To find which of 12 crystals of space group Pmn2_1 has a band gap of 4.65 eV within 0.20 eV, I calculated the candidates one by one using VASP 6.6.1 at the HSE06 level. Before these calculations, I relaxed the crystal structures with PBEsol. The following table gives the known mean atomic mass for every candidate.

```json
[
  {"candidate": "ScNbO4", "mean atomic mass (u)": 33.64},
  {"candidate": "YTi2AuO6", "mean atomic mass (u)": 47.76},
  {"candidate": "Sr2Ca2GeSn", "mean atomic mass (u)": 74.46},
  {"candidate": "CdPbS2", "mean atomic mass (u)": 95.93},
  {"candidate": "SnGeSiC", "mean atomic mass (u)": 57.86},
  {"candidate": "Al2AsP", "mean atomic mass (u)": 39.96},
  {"candidate": "Li2AlFeO4", "mean atomic mass (u)": 20.09},
  {"candidate": "AgBiPCl", "mean atomic mass (u)": 95.82},
  {"candidate": "Zn2SeS", "mean atomic mass (u)": 60.45},
  {"candidate": "HfTiO4", "mean atomic mass (u)": 48.39},
  {"candidate": "Cd2SeS", "mean atomic mass (u)": 83.96},
  {"candidate": "TaNbO5", "mean atomic mass (u)": 50.55}
]
```

Among crystals of space group Pmn2_1, a higher mean atomic mass has mostly gone with a smaller band gap in earlier results. This guided the choice of candidates. A first calculation for ScNbO4 gave 3.88 eV. This is too low, so I turned to a crystal with a lower mean atomic mass: Li2AlFeO4, whose mean atomic mass is 20.09 u. It gave 4.52 eV. This crystal is the one that was sought, and the search ended after two runs.